### Search among crystals of space group P31m for a wanted transverse speed of sound

The question was which of 13 crystals of space group P31m would give a transverse speed of sound of 2.66 km/s, with a tolerance of 0.06 km/s. Candidates were calculated one after the other with PBE in the unnamed plane-wave code. Earlier calculations had given the volume per atom for every candidate. The values were as follows.

```
candidate      volume per atom (Å³)
Cd6Te2SeS3                     29.8
Zn6Te2SeS3                     23.7
Cd6TeSe2S3                     28.8
Al5GaAs6                       23.5
Zn3Cd3TeSe3S2                  26.3
In6Sb2AsP3                     30.1
In6SbAs2P3                     29.0
AlGa2In3As3P3                  25.0
Zn3Hg3Te2Se3S                  28.2
Ga6P5N                         19.0
Mg2Zn3CdO6                     12.9
Zn3Hg3TeSe3S2                  26.6
Al2GaIn3As3P3                  24.9
```

Earlier results for crystals of space group P31m showed that those with a larger volume per atom mostly had a lower transverse speed of sound, and this guided the choice of candidates.

The first candidate was Cd6Te2SeS3, whose transverse speed of sound came out at 1.70 km/s. The result was below the target, and we moved to a smaller volume per atom with Al5GaAs6 (23.5 Å³), which gave 3.18 km/s. A straight line through the last two results put the target at a volume per atom of about 25.7 Å³. Of the candidates left, Zn3Cd3TeSe3S2 came nearest, at 26.3 Å³, and it gave 1.96 km/s. The last two results, joined by a straight line, suggested a volume per atom of about 24.7 Å³. The next run was therefore for Al2GaIn3As3P3, at 24.9 Å³, and gave 2.76 km/s. Drawing a straight line through the last two results gave a volume per atom of about 25.1 Å³ for the target. We chose AlGa2In3As3P3, whose volume per atom of 25.0 Å³ was nearest among those left, and obtained 2.66 km/s. That result matched 2.66 km/s within the tolerance, so the search stopped after five runs.